For H10C14SNO (P2_1/c), we search for the pressure that brings the lattice parameter a to 5.3854 Å within 0.0070 Å. Each run is an rVV10 calculation in VASP 6.6.1. The choice is limited to 0, 1, 1.5 and 2 GPa. Runs at other settings are not possible.

A first run at 0 GPa yields 5.4665 Å. The result so far is too high, and pressure usually shortens the lattice parameters. On that basis the search continues with 1.5 GPa, which returns 5.3524 Å.

A linear estimate from the last two runs puts the target near 1.07 GPa. We run at 1 GPa, the closest setting available, and get 5.3891 Å. Since this is within the tolerance, we stop here.